Goal: find the share of N replaced by As at which AlN (wurtzite) has a lattice parameter c of 5.369 Å (±0.090 Å). All runs used PBEsol in VASP. Runs are only available at 0, 16.7, 50, 83.3 and 100 %.

First run at 0 %, result 4.984 Å. 50 % comes next, because the first run sat at the limit of the settings and fell short, leaving only one side. It gives 5.667 Å. The last two runs, joined by a straight line, put the target near 28 %. The closest available, 16.7 %, gives 5.202 Å. 16.7 % and 50 % sit next to each other and their results straddle 5.369 Å, but both fall outside the tolerance. The nearer one is 16.7 %, at 5.202 Å. A linear estimate between them gives roughly 29 %.